### Finding the crystal among crystals that contain silicon with the wanted volume per atom

We have 13 crystals that contain silicon and want one whose volume per atom is 17.22 Å³, give or take 0.70 Å³. The volume per atom is calculated with PBE in VASP 6.6.1, one candidate at a time.

Below is the mean atomic mass for every candidate, known before the search starts.

| candidate | mean atomic mass (u) |
|---|---|
| Si2Bi2Se (P4/mmm) | 110.62 |
| SiC (Fmm2) | 20.05 |
| Si2P (P-6m2) | 29.05 |
| SiGe (C2) | 50.36 |
| BaY3Si (R-3m) | 86.43 |
| TaSi2 (P6_422) | 79.04 |
| Ca2SiSe6 (Immm) | 64.67 |
| Zr2Si2C (P-3m1) | 50.13 |
| CsRuSi3 (cubic perovskite) | 63.65 |
| Si2P (P4/nmm) | 29.05 |
| VSi2 (Cmcm) | 35.70 |
| Si4P (Im-3m) | 28.66 |
| In2SiH2 (P-1) | 51.95 |

Earlier results for crystals that contain silicon show that those with a higher mean atomic mass mostly have a larger volume per atom. We use this to guide the choice. The first candidate is Si2P (P4/nmm), and it gives 16.46 Å³. Too low. Going to a higher mean atomic mass, we tried VSi2 (35.70 u) and got 13.17 Å³. The rule of thumb did not hold for VSi2, whose result is further from the target. Other factors besides the mean atomic mass play a part, so we keep going. Since we fell short, the next candidate is In2SiH2, whose mean atomic mass is higher at 51.95 u. It comes out at 17.19 Å³. That matches the target of 17.22 Å³, so this crystal is our answer and the search is done.